The task is to find which of 13 crystals of two elements has a minimum optical phonon frequency of 36 cm⁻¹, within 6 cm⁻¹. We shall calculate the minimum optical phonon frequency with PBEsol in GPAW, taking one candidate after another.

The table below lists the volume per atom of each candidate, taken from earlier calculations.

```
candidate	structure	volume per atom (Å³)
CoB	NiAs type	8.00
CuBr	Pa-3	19.64
Si11Ge	Pmm2	20.34
HfRh3	Cu3Au type	14.87
PtW	P4/mmm	15.10
Ni3Sb	Cu3Au type	12.43
CdPb	WC type	26.10
SiC	Amm2	10.90
WMo2	CdI2 type	15.43
FeSe2	Pnnm	15.99
Al3Cu5	Cmmm	12.51
VPt3	Cu3Au type	14.52
MgTe	P6_3mc	33.33
```

For crystals of two elements, earlier results suggest that the minimum optical phonon frequency is mostly lower where the volume per atom is larger. This is our guide in choosing the next candidate.

We begin with Ni3Sb, which gives a minimum optical phonon frequency of 151 cm⁻¹.

We are above the target, so we go to CdPb, whose volume per atom is larger at 26.10 Å³. This gives 32 cm⁻¹.

That is close enough to the target of 36 cm⁻¹, so the search ends with this crystal.